The search covered 10 films with (0001) faces, and the aim was a surface energy of 1.508 J/m², within 0.060 J/m². The surface energy was obtained for each candidate in turn with r2SCAN in GPAW 26.7.0. Earlier calculations had already given the mean nearest-neighbour distance for every candidate. These values are collected below.

```
candidate     crystal structure    film  mean nearest-neighbour distance (Å)
AgAu2(0001)           CdI2 type   7.0 Å                                 2.90
WSi2(0001)               P6_222   6.6 Å                                 2.52
Cu2Sn3(0001)           P6_3/mmc  18.8 Å                                 2.64
Ge(0001)                    hcp   7.5 Å                                 2.92
LuAl3(0001)            P6_3/mmc   6.9 Å                                 2.79
Ga(0001)                   R-3m  12.3 Å                                 2.63
B6P(0001)                  R-3m   7.9 Å                                 1.73
Na3Sb(0001)            P6_3/mmc   4.8 Å                                 3.05
La(0001)                    hcp   8.9 Å                                 3.71
Cu(0001)                    hcp   4.1 Å                                 2.53
```

In choosing among the candidates, use was made of earlier results for films with (0001) faces: those with a larger mean nearest-neighbour distance had mostly shown a lower surface energy.

A first calculation, for Cu2Sn3(0001), gave a surface energy of 0.611 J/m².

The value lay below the target. The next candidate therefore had a smaller mean nearest-neighbour distance: B6P(0001), with 1.73 Å, which gave 3.005 J/m².

A straight line through the last two results put the target at a mean nearest-neighbour distance of about 2.30 Å. Of the candidates left, WSi2(0001) came nearest, at 2.52 Å, and it gave 2.080 J/m².

The value lay above the target. The next candidate therefore had a larger mean nearest-neighbour distance: Ga(0001), with 2.63 Å, which gave 0.892 J/m².

Since the result was too low, the search moved to Cu(0001), a crystal with a smaller mean nearest-neighbour distance of 2.53 Å. Its value was 1.489 J/m².

This result met the target of 1.508 J/m² within the tolerance, so the crystal sought had been identified after five runs.